Target: a density of 5.7 g/cm³, within 0.2 g/cm³. Candidates: 8 crystals of space group P-3m1. Method: vdW-DF-cx in SIESTA 5.4.2, one candidate at a time. Candidates and their known mean atomic mass:

```
candidate   mean atomic mass (u)
AuPdSn2                    135.2
Zr3CN2                      52.3
Bi2Se                      165.6
WTeSe                      130.1
Cu5Au3Sb8                  117.7
Rb3Cr2AgO8                  42.6
WSeS                        98.3
AlGaCu2O4                   36.0
```

Among crystals of space group P-3m1, a higher mean atomic mass mostly goes with a higher density. Earlier results show this, and the search uses it.

1. First we calculate WTeSe. The density is 9.5 g/cm³.
2. Above the target, so we move to a lower mean atomic mass. AlGaCu2O4 has 36.0 u and gives 5.6 g/cm³.

This is the one that was looked for. The search stops after two runs.